Target: minimum direct gap = 2.71 eV ± 0.09 eV. Candidates: 15 crystals that contain lead. Method: PBEsol in ABINIT 10.8.3, one candidate per run. Structures: relaxed with PBE prior to these calculations.

For every candidate the mean atomic mass is available in advance:

```
candidate,mean atomic mass (u)
PbTe (zinc blende),167.4
Li8PbO6 (R-3),23.9
CsPbBr3 (cubic perovskite),116.0
HfPbSO2 (P4/mmm),89.9
Pb5Te4Se (I4/mmm),162.5
Pb3Se2S (Immm),135.3
ZrSnPb2O6 (R3m),72.0
Ca2PbF6 (P-3m1),44.6
Sr2ZrPbO6 (Amm2),57.0
Zn2Pb2TeSe3 (Fmm2),113.7
SrSn2PbO6 (Fm-3m),62.8
HfTiPb2O6 (Amm2),73.7
HfSn2Pb3O9 (P4/mmm),78.8
CsPbI3 (cubic perovskite),144.2
PbTe (rock salt),167.4
```

Earlier results for crystals that contain lead show that those with a higher mean atomic mass mostly have a smaller minimum direct gap. This guides the choice of the next candidate.

CsPbI3 is calculated first. Its minimum direct gap is 1.40 eV.

The result falls short of the target. The next candidate has a lower mean atomic mass: HfPbSO2 (89.9 u), giving 1.45 eV.

Too low. Next: Ca2PbF6, with a lower mean atomic mass (44.6 u). Result: 4.93 eV.

A straight line through the last two results puts the target at a mean atomic mass of about 73.5 u. Of the crystals left, HfTiPb2O6 comes nearest, with 73.7 u, and gives 2.74 eV.

With this result the crystal matches the target of 2.71 eV within the tolerance, and the search stops.